The task is to find, among 12 crystals with the Heusler structure, a crystal whose minimum optical phonon frequency is 67.79 cm⁻¹ to within 3.00 cm⁻¹. I run PBE calculations in VASP 6.6.1 for one candidate after another. I start from the mean nearest-neighbour distance of each candidate, known from earlier calculations:

\begin{tabular}{lr}
\hline
candidate & mean nearest-neighbour distance (Å) \\
\hline
MnNi2Ge & 2.52 \\
Li2MgIn & 2.91 \\
AlGaNi2 & 2.51 \\
LiCdAg2 & 2.86 \\
AlRu2W & 2.65 \\
Ni2RuGe & 2.53 \\
LuInAu2 & 3.00 \\
MnNi2P & 2.47 \\
Sc2PdPt & 2.86 \\
TiZn2Ni & 2.60 \\
Mg2AgAu & 2.87 \\
LiGa2Pd & 2.68 \\
\hline
\end{tabular}

Within crystals with the Heusler structure, the earlier data show that a larger mean nearest-neighbour distance usually means a lower minimum optical phonon frequency. This guides which crystal I look at next.

1. My first calculation is for Mg2AgAu, and it gives 74.55 cm⁻¹.
2. Too high, so the next candidate should have a larger mean nearest-neighbour distance. I pick Li2MgIn, with 2.91 Å, which gives 140.83 cm⁻¹.
3. With Li2MgIn the value moved the wrong way, which shows that the mean nearest-neighbour distance is not the only thing that matters. The search goes on. Since the value is too high, I choose a crystal with a larger mean nearest-neighbour distance, namely LuInAu2 at 3.00 Å. Its result is 68.86 cm⁻¹.

So this is the crystal the search was after, and I stop here.